For TaVO5 (P2/m) I look for the pressure that brings the minimum direct gap to 1.600 eV, give or take 0.006 eV, using PBEsol in GPAW. I can only run the calculations at 0, 5, 10 and 15 GPa.

At 0 GPa the first run gives 1.550 eV.
With the first run at an end of the range and its value too low, only settings on one side remain. I tried 5 GPa and got 1.586 eV.
That moved the right way but not far enough, so I go further, to 15 GPa. It gives 1.653 eV.
Since the target falls between 5 GPa and 15 GPa, the next run is at 10 GPa, which gives 1.617 eV.
Search finished with no setting inside the tolerance. 5 GPa and 10 GPa sit next to each other and their results enclose 1.600 eV. The better of the two is 5 GPa, giving 1.586 eV. A straight line through both results crosses 1.600 eV at about 7.3 GPa.